The pressure at which the mean nearest-neighbour distance of Bi2Sb2Se3S3 (R3m) reaches 2.774 Å, within 0.002 Å, was determined from PET-OMat-S+D3(BJ) calculations performed with UPET 0.3.1. The available settings are restricted to 0, 1, 2, 3 and 4 GPa.

A first run at 4 GPa gave 2.750 Å. The value obtained so far was too low. Since pressure usually brings the atoms closer together, the search moved to 2 GPa, which gave 2.765 Å. A linear estimate from the previous two runs suggests 0.8 GPa. Accordingly, 1 GPa was chosen as the nearest available setting, yielding 2.774 Å. The target of 2.774 Å is thus met within the tolerance, and the search was concluded after three runs.